The search covers 13 films with (101) faces and seeks an ionisation energy of 4.72 eV, within 0.10 eV. Each step is one PBEsol calculation in the unnamed plane-wave code. The band gap of each candidate is known from earlier calculations and listed below.

| candidate | crystal structure | film | band gap (eV) |
|---|---|---|---|
| HfO2(101) | P4_2/nmc | 8.8 Å | 4.213 |
| TiO2(101) | I4_1/amd | 7.0 Å | 2.824 |
| ZrO2(101) | P4_2/nmc | 11.8 Å | 3.626 |
| Sr3Al2O6(101) | I4/mmm | 7.4 Å | 2.451 |
| LaZnPO(101) | P4/nmm | 10.9 Å | 0.958 |
| CaMoO4(101) | I4_1/a | 4.7 Å | 4.384 |
| Bi2TeO2(101) | I4/mmm | 7.6 Å | 0.947 |
| SrAlGaSe4(101) | P4/nbm | 4.8 Å | 2.287 |
| SrCu2S2(101) | I4/mmm | 10.7 Å | 0.692 |
| GdNbO4(101) | I4_1/a | 4.7 Å | 2.856 |
| HfGeO4(101) | I4_1/a | 13.2 Å | 3.422 |
| Ge3Se2O4(101) | – | 7 Å, Se at the surface | 0.655 |
| Si2Sn(101) | I4_1/amd | 4.0 Å, H-capped | 1.155 |

In earlier results for films with (101) faces, band gaps and ionisation energies mostly rise together. A larger band gap thus suggests a higher ionisation energy.

The first candidate is HfO2(101). Its ionisation energy comes out as 6.81 eV.

Since the value is too high, the next candidate has a smaller band gap: Sr3Al2O6(101), with 2.451 eV. Result: 4.65 eV.

With this result the target 4.72 eV is met, and this crystal is the answer.